We search 10 crystals that contain silver for a Young's modulus of 129.89 GPa within 7.00 GPa, calculating each candidate separately with MACE-MPA-0 in MACE. The table below shows the volume per atom of each candidate, as found in earlier calculations.

```json
[
  {"candidate": "InCoAgSe3", "structure": "Cm", "volume per atom (Å³)": 25.696},
  {"candidate": "AlAgPt2Mo12", "structure": "P2/m", "volume per atom (Å³)": 15.746},
  {"candidate": "K2AgBi", "structure": "Cmcm", "volume per atom (Å³)": 36.644},
  {"candidate": "AgW3", "structure": "R-3m", "volume per atom (Å³)": 15.966},
  {"candidate": "AgMo", "structure": "P2_1/m", "volume per atom (Å³)": 16.875},
  {"candidate": "Zn2InAgSe4", "structure": "Cm", "volume per atom (Å³)": 26.317},
  {"candidate": "InCuAgAu", "structure": "Pmm2", "volume per atom (Å³)": 17.734},
  {"candidate": "CuAg3O2", "structure": "R-3m", "volume per atom (Å³)": 17.235},
  {"candidate": "TlAgTe", "structure": "Pnma", "volume per atom (Å³)": 29.416},
  {"candidate": "HfAg5Sn2", "structure": "Pmm2", "volume per atom (Å³)": 19.674}
]
```

This trend holds for crystals that contain silver in earlier results: as the volume per atom gets larger, the Young's modulus mostly gets lower. It guides which candidate comes next.

We start with K2AgBi, whose Young's modulus comes out as 23.40 GPa. Too low, so we choose Zn2InAgSe4, whose volume per atom is smaller at 26.317 Å³. Its result is 44.61 GPa. Since the value is too low, we move to a smaller volume per atom and calculate InCuAgAu (17.734 Å³), which yields 54.20 GPa. To raise the value, the next candidate is AlAgPt2Mo12, with a smaller volume per atom of 15.746 Å³. It gives 210.45 GPa. The last two results, joined by a straight line, point to a volume per atom of about 16.771 Å³. Of the candidates left, AgMo lies closest with 16.875 Å³. It gives 128.56 GPa. That matches the target of 129.89 GPa within the tolerance, and the search ends after five runs.